Using PBEsol in the unnamed plane-wave code, we look for the pressure that brings the c-axis product of resistivity and mean free path of IrO2 (rutile) to 15.45 ×10⁻¹⁶ Ω m², allowing a tolerance of 0.01 ×10⁻¹⁶ Ω m². No settings other than 0, 1.5, 3 and 4.5 GPa were considered in the runs.

At 0 GPa, the initial run returns 15.54 ×10⁻¹⁶ Ω m².

Starting from an end setting, the search obtained a value above the target, so only settings on the opposite side remain under consideration. Of these, 3 GPa is taken next and gives 15.38 ×10⁻¹⁶ Ω m².

Fitting a straight line to the last two results gives an estimate of about 1.7 GPa. The nearest available choice is 1.5 GPa, where the calculation returns 15.45 ×10⁻¹⁶ Ω m².

That result is close enough to the target, so no further runs are needed. In total the search took three runs.